The target is a lattice parameter a of 4.2173 Å for Zn3Al2Pd3 (Pmm2). A deviation of up to 0.0040 Å is acceptable. We change the pressure and calculate with PBE in GPAW 26.7.0. Only the following settings can be chosen for a run: 0, 3, 6, 9 and 12 GPa.

Our starting point is 0 GPa. There the calculation gives 4.2367 Å.

The current value is too high. Here the physics helps, since pressure usually shortens the lattice parameters. The next setting is therefore 3 GPa. It gives 4.2180 Å.

The result is close enough to the target of 4.2173 Å. We can stop the search now.